For Nb2MoO8 (Cmm2), the pressure is sought that gives a volume per atom of 14.7 Å³ to within 0.1 Å³. Each setting is evaluated with PET-OMat-S in UPET. Runs can be carried out at 0, 2.5, 5 and 7.5 GPa, and at no other settings.

The search begins at 2.5 GPa, where the result is 14.3 Å³.

It is known that pressure lowers the volume per atom. With the current value too low, the search therefore continues at 0 GPa, where the result is 14.6 Å³. With this value inside the tolerance, no further runs are needed.